The aim of this search is to find the biaxial strain in its plane at which the ionisation energy of BiSbTe3 (single layer) reaches 5.349 eV, within 0.007 eV. Each setting is checked by a calculation with LDA in GPAW. The available settings are 0, +0.5, +1 and +2 %, and runs at any other setting are not possible.

The first run, at 0 %, gives 5.285 eV. With the starting setting at the edge of what is available and its result below the target, the search can only proceed in one direction. It moves to +1 %, where the calculation returns 5.351 eV. The result is within the tolerance, so the workflow accepts it and stops the search. The runs, when interpolated, put the setting for exactly 5.349 eV at roughly +0.970 %.